For VAl3 (I4/mmm), we vary the share of Al replaced by Zn and calculate the maximum lasting d-shell moment with PBEsol+DMFT in w2dynamics until it meets 0.25 μB, within 0.04 μB. A relaxation with PBEsol precedes these calculations and supplies the crystal structures. The calculations assume a paramagnet at 600 K. The available runs cover 0, 16.7, 50, 83.3 and 100 % and no other settings.

The search begins at 50 %, with a result of 1.16 μB.
This is too high, and one run does not show which way to move, so the second run goes to 100 %. It gives 2.70 μB.
From a linear estimate on the last two points, the target lies at about 20 %. The run at the nearest setting, 16.7 %, gives 0.39 μB.
Continuing in the same direction, we run at 0 %, which returns 0.17 μB.
Both neighbouring settings, 0 % and 16.7 %, miss the tolerance, although their results lie on either side of the target of 0.25 μB. Of the two, 0 % is closer, with 0.17 μB. A linear estimate puts the target at about 6 %.

For reference, the following table lists the runs described above in chronological order.

```
share replaced (%)	max. lasting moment of a d shell (μB)
50	1.16
100	2.70
16.7	0.39
0	0.17
```